Problem: find one of 12 sheets that contain antimony with an ionisation energy of 5.55 eV, allowing 0.05 eV. Calculations use optB88-vdW in CP2K, one candidate at a time. From earlier calculations, the candidates have the following band gap:

| candidate | form | band gap (eV) |
|---|---|---|
| CdSnSb2S6 | single layer | 0.90 |
| SbAsTe2Se | single layer | 0.72 |
| BiSbTe2Se | single layer | 0.79 |
| Bi5SbTe9 | single layer | 0.89 |
| BiSb3S6 | single layer | 0.89 |
| BiSbBr6 | 3 layers | 2.41 |
| Sb2S3 | single layer | 0.81 |
| Bi2Sb4Se9 | single layer | 0.69 |
| Sb2Se3 | turned 180°, Se over Se | 0.45 |
| BiSb5Se9 | single layer | 0.67 |
| Bi5SbSe9 | single layer | 0.84 |
| Sb2Te3 | single layer | 0.72 |

For sheets that contain antimony, earlier results indicate that the ionisation energy is mostly higher where the band gap is larger. The choice of candidates follows this trend.

Start with Sb2S3. The result is 6.37 eV. The result exceeds the target. We therefore choose Sb2Se3, whose band gap is smaller (0.45 eV), and obtain 5.58 eV. The condition is satisfied, and the search is complete after two runs.